At which biaxial strain in the (100) plane does the volume per atom of Zr2Hf3N5 (Immm) reach 11.562 Å³, within 0.030 Å³? Calculations with PBE in VASP 6.6.1 answer this. Only the settings -2, -1, 0, +1 and +2 % are available for runs.

A first run at 0 % gives 11.849 Å³.

The current result is too high. Because stretching a crystal usually gives it more volume, the search turned to −2 %, which gave 11.543 Å³.

This matches the target within the tolerance, so the search ends after two runs.